**A search among crystals of three elements for a crystal with a given volume per atom**

The task is to find, among 13 crystals of three elements, a crystal with a volume per atom of 23.8 Å³ to within 0.6 Å³. Each candidate is calculated in turn with GFN1-xTB in tblite. The following table collects the mean atomic mass, which is known in advance for all candidates.

| candidate | mean atomic mass (u) |
|---|---|
| Si2GeSn (Cm) | 61.9 |
| Ti7CN6 (R-3m) | 30.8 |
| Al7GaP8 (Pm) | 31.6 |
| WMoS4 (Pmmn) | 68.0 |
| Si2GeC5 (Cm) | 23.6 |
| Si5Ge3Sn2 (Cm) | 59.6 |
| Si4GeC3 (P3m1) | 27.6 |
| B6AsN5 (P31m) | 17.5 |
| TlMo6Se8 (R-3) | 94.1 |
| Al2GaP3 (Cm) | 36.1 |
| Ti2CN (P4/nmm) | 30.4 |
| Zr3HfSe8 (P1) | 90.3 |
| In4AsN3 (Pmm2) | 72.0 |

Since earlier results for crystals of three elements show a higher mean atomic mass mostly accompanying a larger volume per atom, the search among them relied on this tendency.

1. The first candidate is B6AsN5, whose volume per atom comes out as 7.1 Å³.
2. The result is below the target, so Zr3HfSe8, with a higher mean atomic mass of 90.3 u, is calculated next and gives 23.7 Å³.

Its value matches the target of 23.8 Å³ within the tolerance, so this crystal is the one the search was looking for.